**Which pressure brings the change in volume per atom of ZrTiSi2 (Pmmm) to its target value**

Using PBE in VASP, we searched for the pressure that brings the change in volume per atom of ZrTiSi2 (Pmmm) to −2.637 %, with a tolerance of 0.300 %. The calculations could only be carried out at 3, 6, 9 and 12 GPa, so the answer has to be read from these settings.

The search opened with a run at 12 GPa, which gave −8.437 %. After the first run, made at an extreme of the range, came out too low, the direction of the search was fixed, and the following run at 6 GPa produced −4.776 %. Drawing a straight line through the two most recent results puts the target near 2.5 GPa. We therefore chose 3 GPa, which is as close as the settings allow, and found −2.471 %. The result matches the target of −2.637 % within the tolerance, and with three runs made the search was finished.